At which biaxial strain in the (0001) plane does the strain normal to the plane of Si6GeC5 (P31m) come to 0.446 %, within 0.040 %? This question is answered here with PBE calculations in GPAW. Only the settings -2, -1, +1 and +2 % were available for the runs.

I started with a run at +1 %, which gives -0.204 %. Physics gives a clear hint here: a crystal that is stretched in a plane usually gets thinner across it. With the value too low, the next setting to try was -2 %, and it produced 0.448 %. This meets the target of 0.446 % within the tolerance, which brought the search to an end.